## Finding the thickness of a film with (001) faces that gives WMo (P2_1/m) a wanted mean nearest-neighbour distance

We want the mean nearest-neighbour distance of WMo (P2_1/m) to come to 2.6338 Å, within 0.0030 Å, by changing the thickness of a film with (001) faces. Calculations with EAM in LAMMPS show when it does. Keep in mind that runs can be done at 5.1, 10.3, 15.4 and 20.5 Å and nowhere in between.

The first run, at 20.5 Å, gives 2.7047 Å.

The first result, taken at an end of the range, was too high. That leaves settings on one side only, so we go on with 10.3 Å, which yields 2.6782 Å.

Closer, but not there yet, so the next run goes on to 5.1 Å: 2.6359 Å.

That is close enough to 2.6338 Å, so we stop.